### Step by step: matching a target formation energy among crystals of four elements

The task is to pick, from 14 crystals of four elements, a crystal whose formation energy is -3.339 eV/atom, give or take 0.100 eV/atom. Each candidate is calculated in turn with LDA, using SIESTA. The following table gives one value per candidate: its mean nearest-neighbour distance, as found in earlier calculations.

```
candidate    structure  mean nearest-neighbour distance (Å)
TaSn3Te3Se5         Pm                                2.716
Sr2SnPbO6         I4/m                                2.165
WMoSi2Ge2         Amm2                                2.614
AuGe2SbTe5        P3m1                                2.916
YAl2GaN4          C2/m                                2.044
ZrHfTi2N4         Pmmm                                2.172
TaSnPbC           P3m1                                2.354
Sr2ZrSnO6         I4/m                                2.157
NiPdPt2Si4          Pm                                2.360
Cd4TeSe2S         P3m1                                2.593
NbBi2SbF2        P-6m2                                2.761
ReW2MoTe8           Pm                                2.725
ScSb3Te5S          R3m                                2.908
GeSnSeS3            Pm                                2.494
```

When we choose among the candidates, a pattern from earlier results helps. In crystals of four elements, those with a larger mean nearest-neighbour distance mostly also have a higher formation energy. We start with ScSb3Te5S, whose formation energy comes out as -0.418 eV/atom. The result is above the target. Moving to a smaller mean nearest-neighbour distance leads to Sr2ZrSnO6, whose mean nearest-neighbour distance is 2.157 Å. The calculation gives -3.311 eV/atom. That is within the tolerance, which means we have found the crystal we wanted.